At what thickness of a film with (311) faces does the work function of InPt3 (Cu3Au type) come to 4.738 eV, within 0.008 eV? I answered this with SG4 calculations in VASP 6.6.1. Before these calculations, the structures were relaxed using a different method, r2SCAN. Only a fixed set of settings was available for the calculations, namely 3.6, 4.8, 6 and 7.2 Å, so the answer has to be one of these.

A first run was made at 3.6 Å, and the result is 4.673 eV. The first run used the setting at one end of the available range, and the value it gave was too low. This meant that only the settings on one side of it were left to try, so the next run used 4.8 Å, which gave 4.733 eV. The result is within the tolerance of the target, so the search finished after two runs.